The task is to find, among 10 films that contain germanium, one whose ionisation energy is 5.52 eV to within 0.10 eV. Each candidate is calculated in turn with PBE in GPAW 26.7.0 with local orbitals. Before the search, we gather the band gap of each candidate from earlier calculations into a table.

```
candidate          crystal structure                              film  band gap (eV)
GeO2(001)                   P4_12_12                             9.1 Å          2.169
TiGe2O6(001)                      C2                             5.9 Å          2.790
Ge4H(0001)                         –  13 Å, H-capped, H at the surface          0.195
Ge3N4(0001)                   P6_3/m                             7.8 Å          0.574
SiGeO4(110)                   I4_1md                             4.4 Å          3.018
Ge3Sn(11-20)                     R3m                  12.7 Å, H-capped          0.239
GeSnSe2(11-20)                   R3m                             6.2 Å          0.696
Si3GeSn2(11-20)                 P3m1                   6.3 Å, H-capped          1.564
Ge2N2O(010)                   Cmc2_1                             5.8 Å          1.614
Si3Ge2SnC2(11-20)               P3m1                             3.6 Å          0.726
```

Earlier calculations on films that contain germanium show that the ionisation energy mostly increases with the band gap. This rule, which we apply only to films that contain germanium, guides the choice.

We start with SiGeO4(110). The calculation gives 8.45 eV. The result is above the target. The next candidate should have a smaller band gap, so we take Si3GeSn2(11-20) (1.564 eV) and obtain 4.71 eV. From a straight line through the last two results we estimate a band gap of 1.879 eV. The nearest candidate left is Ge2N2O(010), with 1.614 eV, giving 6.25 eV. After three runs, the search ends without finding the crystal. The rule we followed and the values already computed point to a band gap somewhere between 1.564 eV and 1.614 eV. None of the remaining candidates lies in that window. Of all the results, that of Ge2N2O(010) came closest, at 6.25 eV.